# Matching a target work function within sheets that contain molybdenum

Using LDA in CP2K, we compute the work function of 10 sheets that contain molybdenum one by one until a candidate reaches 5.21 eV within 0.06 eV.

We list the mean nearest-neighbour distance of all candidates, taken from earlier calculations, in the table below.

```
candidate          form  mean nearest-neighbour distance (Å)
TiMoS4         2 layers                                2.380
MoSe2          3 layers                                2.510
MoSO           2 layers                                2.228
MoTeSe     single layer                                2.582
MoTe2          2 layers                                2.707
VMoS4          3 layers                                2.331
MoSnS4     single layer                                2.431
CoMoSe2S2      2 layers                                2.302
MoSnSe4    single layer                                2.545
ZrMoS4         2 layers                                2.425
```

The choice of candidates follows a trend seen in earlier results for sheets that contain molybdenum. In these, a larger mean nearest-neighbour distance usually comes with a smaller work function. The first candidate is MoTe2, whose work function comes out at 4.71 eV. The result lies below the target, which points to MoTeSe with its smaller mean nearest-neighbour distance of 2.582 Å. It yields 4.72 eV. This is too low, so we turn to a crystal with a smaller mean nearest-neighbour distance: MoSnS4, with a mean nearest-neighbour distance of 2.431 Å, gives 6.05 eV. A straight line through the last two results puts the target at a mean nearest-neighbour distance of about 2.526 Å. Of the remaining candidates, MoSe2 comes closest (2.510 Å) and gives 5.18 eV. The crystal thus meets the target of 5.21 eV, and no further candidate is needed.